A search through films with (110) faces for a wanted value of electron affinity

We look for a crystal with an electron affinity of 2.012 eV, give or take 0.100 eV, among 10 films with (110) faces. The calculations use r2SCAN in VASP and are done for one candidate at a time. The atomic positions and cell shapes come from an earlier relaxation with PBEsol.

From earlier calculations we already know the band gap of every candidate. These values are collected in the following table.

```
candidate      crystal structure                    film  band gap (eV)
CaH2(110)               fluorite                  17.1 Å          0.892
RbKCl2(110)                    –  9 Å, Rb at the surface          5.162
Lu2Si2O7(110)               C2/m                  15.8 Å          4.839
InP(110)             zinc blende                  12.5 Å          1.497
NaPN2(110)                 I-42d                  10.5 Å          3.373
CaCdTe2(110)                   –  9 Å, Cd at the surface          0.401
CsKS(110)           half-Heusler                  10.9 Å          2.223
Hg2TeSe(110)                   –  9 Å, Te at the surface          0.720
Si(110)                     Ia-3         9.3 Å, H-capped          0.589
Li2S(110)           antifluorite                  16.0 Å          3.997
```

For films with (110) faces, earlier results suggest that the electron affinity tends to be smaller when the band gap is larger. We let this guide the search.

1. A calculation for CaCdTe2(110) comes first and yields 5.172 eV.
2. This is too high, so we turn to a crystal with a larger band gap: Li2S(110), with 3.997 eV. It gives 1.669 eV.
3. Drawing a straight line through the last two points, we expect the target near a band gap of 3.645 eV. The closest remaining candidate is NaPN2(110), at 3.373 eV, which yields 2.066 eV.

We have found the crystal we were looking for, which ends the search.